This section identifies which of 11 crystals of space group Pmn2_1 reaches a mean nearest-neighbour distance of 2.173 Å to within 0.020 Å. Each candidate is calculated in turn with PBEsol in the unnamed code. The table below gives the known mean atomic mass for every candidate.

```json
[
  {"candidate": "HfPtSi2", "mean atomic mass (u)": 107.4},
  {"candidate": "Mn2PtRuSb2", "mean atomic mass (u)": 108.3},
  {"candidate": "CoNiSi2", "mean atomic mass (u)": 43.4},
  {"candidate": "GaInS2", "mean atomic mass (u)": 62.2},
  {"candidate": "ZrPtSi2", "mean atomic mass (u)": 85.6},
  {"candidate": "Mn2PtRuAs2", "mean atomic mass (u)": 92.6},
  {"candidate": "ZnBeSe2", "mean atomic mass (u)": 58.1},
  {"candidate": "TiPtSi2", "mean atomic mass (u)": 74.8},
  {"candidate": "HfNbB2", "mean atomic mass (u)": 73.3},
  {"candidate": "AgIrSi2", "mean atomic mass (u)": 89.1},
  {"candidate": "Li3PS4", "mean atomic mass (u)": 22.5}
]
```

Among crystals of space group Pmn2_1, a higher mean atomic mass mostly goes with a larger mean nearest-neighbour distance, according to earlier results. The search uses this trend.

As the first candidate, TiPtSi2 has a mean nearest-neighbour distance of 2.541 Å. The value is too high. We therefore turn to Li3PS4, whose mean atomic mass is lower at 22.5 u, and obtain 2.175 Å. Li3PS4 meets the target with 2.175 Å, after two runs.